Target: in-plane stress of Al3InBi3As (Cm) equal to -1.0 GPa ± 0.2 GPa, varying the biaxial strain in the (001) plane. Method: PBEsol, run in VASP 6.6.1. Runs can be performed at -2.4, -1.2, +1.2 and +2.4 %, and at no other setting.

The first run, at +2.4 %, gives 1.6 GPa. It is known that more stretching needs more tensile stress. With the present value too high, the next run uses +1.2 % and gives 0.8 GPa. From the last two runs a linear estimate gives about -1.5 %, so the next run is at -1.2 %, the nearest setting to it. It returns -0.9 GPa. With this result the target of -1.0 GPa is reached within the tolerance, and the search stops.